# Density of Al5Co3 (Pm) as a function of biaxial strain in the (001) plane

We determine, with PBEsol calculations in VASP, the biaxial strain in the (001) plane that brings the density of Al5Co3 (Pm) to 5.085 g/cm³ within 0.010 g/cm³. Calculations are available only at -2, -1, 0, +1 and +2 %.

We start at 0 %, which gives 5.149 g/cm³. The value so far is too high. Since stretching a crystal usually lowers its density, the next setting is +1 %, which gives 5.080 g/cm³. With this result inside the tolerance, the search is complete after two runs. Interpolation between the runs places exactly 5.085 g/cm³ at about +0.93 %.